### Finding the share of Fe replaced by Rh that gives MnFe2Si (Heusler) a chosen maximum atomic spin moment

Using r2SCAN in VASP, we search for the share of Fe replaced by Rh at which the maximum atomic spin moment of MnFe2Si (Heusler) comes to 3.2 μB, allowing a deviation of 0.1 μB. The geometries rest on PBEsol, with which we relax each crystal before the calculations reported here. The calculations cover only the settings 0, 50, 87.5 and 100 %.

The search opens with a run at 100 %. It yields 3.8 μB. With the first run at the outermost setting and its value too high, all remaining settings lie on a single side. The calculation therefore continues with 50 %, which yields 3.2 μB. This meets the target 3.2 μB within the tolerance and ends the search after two runs.